### Choosing among crystals of space group I4/m by elastic constant C44

This example searches among 9 crystals of space group I4/m. The goal is an elastic constant C44 of 49 GPa, within 2 GPa. Each run calculates one candidate with EAM in LAMMPS. Start with what is known. Earlier calculations give the following mean nearest-neighbour distances for the candidates.

| candidate | mean nearest-neighbour distance (Å) |
|---|---|
| AlPt4 | 2.7666 |
| Ni2CuPt12 | 2.6811 |
| Al4Pt | 2.7941 |
| Pd4W | 2.7845 |
| Ag4Mo | 2.8779 |
| TaPt4 | 2.7759 |
| Co2NiPt12 | 2.6824 |
| CoNi2Pt12 | 2.6806 |
| AgW4 | 2.7587 |

Among crystals of space group I4/m, a larger mean nearest-neighbour distance mostly goes with a lower elastic constant C44. This is known from earlier results, and it guides our choice.

The first candidate is AlPt4. Its elastic constant C44 comes out as 75 GPa.

This is too high. So we pick a crystal with a larger mean nearest-neighbour distance: Al4Pt, with 2.7941 Å. It gives 55 GPa.

The result lies above the target. So we turn to Ag4Mo, which has a larger mean nearest-neighbour distance of 2.8779 Å. Its value is 50 GPa.

The search ends here, since this crystal is the one we looked for.